For La2ScAlO6 (P4/mmm), the aim is a lattice parameter c of 3.9250 Å, within 0.0030 Å, by adjusting the pressure. Each run is calculated with PBEsol in VASP. Calculations are available only at 0, 2.5, 5, 7.5 and 10 GPa.

The initial run at 0 GPa yields 3.9424 Å. The result is too high, and because pressure usually shortens the lattice parameters, the search moves to 2.5 GPa, where the value is 3.9247 Å. The result meets the target of 3.9250 Å within the tolerance, so the search stops here. By interpolation between the runs, the setting for exactly 3.9250 Å is about 2.46 GPa.